Looking for the right effective hole mass among crystals of space group P2/m

Calculations with PBE in Quantum ESPRESSO are made one candidate at a time, to find which of 9 crystals of space group P2/m has an effective hole mass of 5.960 mₑ, within 0.060 mₑ. As a starting point, here is the band gap of each candidate from earlier calculations.

```json
[
  {"candidate": "Y2ScAlN4", "band gap (eV)": 0.32},
  {"candidate": "ZrSi2GeO8", "band gap (eV)": 1.48},
  {"candidate": "YSc2InN4", "band gap (eV)": 0.82},
  {"candidate": "Ba4SnPbO8", "band gap (eV)": 1.37},
  {"candidate": "ZrSi3O8", "band gap (eV)": 1.33},
  {"candidate": "VAlCd4O8", "band gap (eV)": 0.44},
  {"candidate": "SrLi8MgB4O12", "band gap (eV)": 4.59},
  {"candidate": "ScAlIn2N4", "band gap (eV)": 0.73},
  {"candidate": "Sc2InBN4", "band gap (eV)": 0.42}
]
```

Among crystals of space group P2/m, a larger band gap has mostly gone together with a larger effective hole mass in earlier results, and that pattern guides the search. A calculation for ScAlIn2N4 opens the search and yields 0.463 mₑ. Below the target, then. Next in line is ZrSi2GeO8, chosen for its larger band gap of 1.48 eV, and it gives 1.623 mₑ. The last two points suggest, along a straight line, a band gap near 4.28 eV. Among those left, SrLi8MgB4O12 is closest at 4.59 eV, and its result is 5.935 mₑ. This crystal fits, and the search ends here.